Which of 14 films with (11-20) faces has a surface energy of 0.79 J/m², within 0.10 J/m²? The surface energy is calculated for one candidate at a time, with PBEsol in VASP 6.6.1. The mean nearest-neighbour distance of every candidate is known from earlier calculations. Here they are.

```
candidate,crystal structure,film,mean nearest-neighbour distance (Å)
PdTeSe(11-20),P3m1,9.8 Å,2.5039
InAs(11-20),wurtzite,10.7 Å,2.6190
Nb2CS(11-20),P6_3/mmc,4.9 Å,2.2228
ZrHfCN(11-20),P3m1,8.0 Å,2.1674
Al4AsP3(11-20),R3m,3.9 Å,2.3109
Hf2CN(11-20),R-3m,8.0 Å,2.1786
LiMoO2(11-20),R-3m,5.5 Å,1.9606
MnCoNi(11-20),P3m1,3.6 Å,2.3601
CrFeTe2(11-20),P-3m1,6.0 Å,2.5288
MgZn2Te3(11-20),P3m1,4.4 Å,2.5890
TaNbCN(11-20),P3m1,7.5 Å,2.0964
Si3C(11-20),R3m,4.9 Å,1.9787
Ge4SnTe4Se(11-20),R3m,4.2 Å,2.7135
NaNbSe2(11-20),P6_3/mmc,7.0 Å,2.6109
```

We can use a trend here. Earlier results for films with (11-20) faces show that the surface energy is mostly lower where the mean nearest-neighbour distance is larger. This points to the next candidate. Candidate one is Nb2CS(11-20). Its calculated surface energy is 2.10 J/m². The value is above the target. Next is PdTeSe(11-20), with a larger mean nearest-neighbour distance of 2.5039 Å. It gives 0.76 J/m². Close enough. This is the crystal with a result near 0.79 J/m², and no more candidates are needed.